I now ask what share of S replaced by Se brings the transverse speed of sound of Sc4S3O3 (R32) to 2.589 km/s, allowing a tolerance of 0.040 km/s. To find out, I carried out a series of SevenNet-l3i5 calculations in SevenNet. Calculations are available only at the following settings: 0, 33.3, 66.7 and 100 %.

At 0 %, the starting point, the result is 3.325 km/s.
I began at one end of the range of settings, and the result there was too high. All remaining candidates lie on the opposite side, so the second run uses 66.7 %. It gives 2.600 km/s.
This lies within the tolerance of the target, so I end the search here, after two runs.